# Screening crystals that contain iron for a given density of states near the Fermi level

The aim is to find, among 10 crystals that contain iron, a crystal with a density of states near the Fermi level of 0.178 states/eV per atom, to within 0.030 states/eV per atom. Each candidate is calculated in turn with r2SCAN-L in VASP. I used structures that had already been relaxed with PBEsol. Each candidate's mean atomic mass is known in advance. The table gives it.

| candidate | structure | mean atomic mass (u) |
|---|---|---|
| FeCo2Pt | P4/mmm | 92 |
| Ba2FePbO6 | Fm-3m | 63 |
| FeCo2Pd | P4/mmm | 70 |
| Sr2FePbO6 | I4/m | 53 |
| FeCo2Ni | P4/mmm | 58 |
| Ga2Fe4Co | R-3m | 60 |
| Fe2Ir7 | P-31m | 162 |
| In2Fe4Co | R-3m | 73 |
| Ca2FePbO6 | I4/m | 44 |
| FeCoPdPt | Pmmm | 104 |

Within crystals that contain iron, earlier results link a higher mean atomic mass to a higher density of states near the Fermi level in most cases. I let this steer the search.

I start with FeCo2Ni, which gives 0.805 states/eV per atom.

That is too high, so I turn to a crystal with a lower mean atomic mass: Ca2FePbO6, at 44 u. It gives 0.198 states/eV per atom.

This crystal meets the target, which ends the search after two runs.